For Hf2TiO6 (P-3m1), the pressure is sought at which the change in volume per atom comes to -1.820 %, with a tolerance of 0.200 %. Each run is a PBEsol calculation in the unnamed code. Calculations are available only at 5, 10, 15 and 20 GPa.

The initial run is made at 20 GPa and gives -6.412 %. A value that is too low at the extreme setting of the range leaves only one direction open. The search continued with 10 GPa and obtained -3.478 %.

A linear estimate from the last two runs places the target near 4.3 GPa. The closest setting that can be used is 5 GPa, and it yields -1.819 %. This satisfies the tolerance around the target -1.820 %, and the search concludes after three runs.

The following table summarises every run discussed above, listed in the order of execution.

\begin{tabular}{lr}
\hline
pressure (GPa) & change in volume (\%) \\
\hline
20 & -6.412 \\
10 & -3.478 \\
5 & -1.819 \\
\hline
\end{tabular}